To find which of 9 crystals that contain germanium has an effective hole mass of 1.4 mₑ within 0.1 mₑ, candidates are calculated one at a time with r2SCAN+rVV10 in the unnamed plane-wave code.

The table below lists the band gap of every candidate, taken from earlier calculations.

```
candidate   structure  band gap (eV)
GePb3Se4           Pm            0.5
MgGe5O6          Pmm2            0.8
Ge2Sn2Se3S         Pm            1.0
Ge4TeSe2S          Cm            1.0
SiGeSn2O8        Cmmm            2.4
AlGeTe3         P-31m            1.4
GeBiSbTe4        R-3m            0.6
GeBi3SbSe7       P3m1            0.5
MgZnGe2O6          R3            3.8
```

For crystals that contain germanium, earlier results suggest that the effective hole mass is mostly larger where the band gap is larger. The choice of candidates follows this trend.

Starting with GePb3Se4, the effective hole mass comes out at 0.4 mₑ. The value falls short of the target. Next is SiGeSn2O8, which has a larger band gap (2.4 eV), and it gives 1.4 mₑ. Since the value is within the tolerance, this crystal is the answer, and no further crystals need to be checked.